This section searches 13 crystals of space group Cm for a crystal with a volume per atom of 14.1 Å³, to within 1.0 Å³. Each candidate in turn is calculated in GPAW 26.7.0 with LDA.

Each candidate's mean atomic mass is known beforehand and appears in the table below.

| candidate | mean atomic mass (u) |
|---|---|
| AlGa2In2As5 | 77 |
| Cs2Pb2Br3Cl3 | 103 |
| ZnInCuSe3 | 80 |
| Cs2Ge2I3Br3 | 103 |
| B4P3N | 19 |
| GaIn4As5 | 90 |
| GeSnC2 | 54 |
| W2Se3S | 106 |
| WSiGe | 95 |
| Al6AsP5 | 33 |
| ZrSiC2 | 36 |
| SiGe9 | 68 |
| Li4SiGeO6 | 19 |

Among crystals of space group Cm, a higher mean atomic mass has mostly gone together with a larger volume per atom in earlier results, and the search makes use of this.

A first calculation, for GaIn4As5, yields a volume per atom of 26.3 Å³.

Being too high, the value points to a lower mean atomic mass. Accordingly, GeSnC2 (54 u) is calculated next, giving 13.5 Å³.

Since this falls within the tolerance, the search is complete and this crystal is the answer.